The question here is at which strain along [1-100] under uniaxial stress the volume per atom of Mn3Fe8Co (R32) reaches 10.160 Å³, within 0.006 Å³. It is answered with PET-OMat-S calculations in UPET. For this question the available runs cover -2.25, -1.5, -0.75 and 0 % only.

The search begins at −0.75 %, where the result is 10.232 Å³. The value so far is too high, and since stretching a crystal usually gives it more volume, the next setting to try is −2.25 %, which gives 10.158 Å³. With this the result falls inside the tolerance, so no further runs are needed.